The task is to find the strain along [1-100] under uniaxial stress for which the mean nearest-neighbour distance of GaSe (R3m) equals 2.455 Å, allowing 0.001 Å. Runs are done with SevenNet-l3i5+D3(BJ) in SevenNet. Only -2, -1, 0, +1 and +2 % can be run, and nothing else is available.

First run at 0 %: 2.459 Å. As the value is too high and stretching a crystal usually moves its atoms apart, the search moves to -2 %. This gives 2.452 Å. From a linear estimate the target lies at about -1.1 %. The run at -1 %, as near as is available, gives 2.455 Å. Inside the tolerance, so search finished. Total: three runs.

Summary of the runs above, earliest first.

| strain (%) | mean nearest-neighbour distance (Å) |
|---|---|
| 0 | 2.459 |
| -2 | 2.452 |
| -1 | 2.455 |